For ZrTaPb2O6 (P4/mmm), we search for the biaxial strain in the (001) plane that gives a density of 9.602 g/cm³ within 0.010 g/cm³, using WC in SIESTA 5.4.2. For this question, the data set offers runs at -2.25, -1.5, -0.75 and 0 % and nowhere else.

At −2.25 %, the first calculation yields 9.702 g/cm³. The current value is too high, and stretching a crystal usually lowers its density. The search therefore continues with −1.5 %, where it finds 9.604 g/cm³. This lies within the tolerance, so the search stops.